Calculations with SevenNet-l3i5 in SevenNet are used to find the biaxial strain in the (001) plane at which the density of MgZn5O6 (Cm) comes to 4.999 g/cm³, within 0.007 g/cm³. Runs are possible at -1.6, -0.8, 0, +0.8 and +1.6 %, and not at any setting in between.

The search starts at -1.6 %, with a result of 5.071 g/cm³. It is known that stretching a crystal usually lowers its density. As the value obtained so far is too high, the search moves to -0.8 %, and the result there is 5.034 g/cm³. A linear estimate from the last two results places the target near -0.04 %, so the next run is at 0 %, the closest setting. It gives 4.998 g/cm³. Since this falls within the tolerance, the search is complete after three runs.